Here the task is to tune the pressure until the band gap of Zr2HfO6 (P-3m1) is 3.39 eV, within 0.01 eV. The runs are done with PBE in VASP. Keep in mind that runs exist for 0, 2, 4 and 8 GPa only.

Starting at 2 GPa, we obtain 3.41 eV.

Too high so far. Since one run says nothing about the direction, we add a run at 0 GPa. It gives 3.39 eV.

That meets the target of 3.39 eV within the tolerance, and the search ends.